To find the share of Sn replaced by Ge that gives SrCaSn (Pnma) a volume per atom of 31.8 Å³ (within 0.2 Å³), we ran a series of vdW-DF-C09 calculations in SIESTA 5.4.2. For this question, the choice is limited to 0, 25, 50, 75 and 100 %, since those are the only settings at which runs are possible.

Run 1 is at 100 % and yields 29.7 Å³.

We began at the edge of the range of settings, and the value fell short. The search can only continue on the remaining side, and the next candidate is 50 %, giving 31.7 Å³.

This falls inside the tolerance, so no further runs are needed. In total the search took two runs.